Tuning the band gap of TiSi2O6 (C222) by biaxial strain in the (100) plane

The aim was to find the biaxial strain in the (100) plane at which the band gap of TiSi2O6 (C222) came to 4.124 eV, within 0.020 eV. The runs used LDA in VASP. Only a fixed set of settings was available for the simulations: -2.4, -1.2, 0, +1.2 and +2.4 %.

The first run, at 0 %, gave 4.274 eV.

That was too high, and a single run could not show which way to go, so a second run followed at −2.4 %. It gave 4.384 eV.

Fitting a straight line to the last two runs gave an estimate of about +3.3 %. The closest available setting was +2.4 %, and it yielded 3.986 eV.

A linear estimate from the last two runs put the target near +0.7 %, so the run was made at +1.2 %, the closest setting available. It gave 4.135 eV.

This result fell within the tolerance, so no further runs were needed. In all, the search took four runs.